Which of 11 crystals that contain germanium has a mean nearest-neighbour distance of 2.473 Å, to within 0.030 Å, is determined by calculating one candidate after another with MACE-MPA-0 in MACE 0.3.16. For all candidates, the mean atomic mass is available beforehand. The values are listed below.

| candidate | mean atomic mass (u) |
|---|---|
| Ge2SnTe3 (P4/mmm) | 108 |
| La3Ge2N3O4 (Immm) | 56 |
| MnMoGe2 (P2_1) | 74 |
| Pt3IrSi2Ge2 (Pm) | 122 |
| Si3GeO8 (Fmm2) | 24 |
| LiTaGeO5 (C2/c) | 43 |
| Ti2GePbO6 (I4mm) | 47 |
| CaSiGe (R3m) | 47 |
| Au4SiGeSb4 (Amm2) | 138 |
| Si3Ge2PbC6 (P31m) | 42 |
| NdMn6SiGe5 (P-6m2) | 67 |

The choice of the next candidate was guided by earlier results for crystals that contain germanium, according to which the mean nearest-neighbour distance mostly rises with the mean atomic mass.

The calculation for Ti2GePbO6, chosen as the first candidate, gives 1.957 Å. As the value falls short of the target, a candidate with a higher mean atomic mass is chosen, namely Ge2SnTe3 (108 u), which yields 3.029 Å. A straight line through the last two results places the target at a mean atomic mass of about 76 u. Of the remaining candidates, MnMoGe2 (74 u) comes closest and gives 2.491 Å. This is within the tolerance of the target, 2.473 Å, and this crystal is therefore identified as the one sought. The search ended after three runs.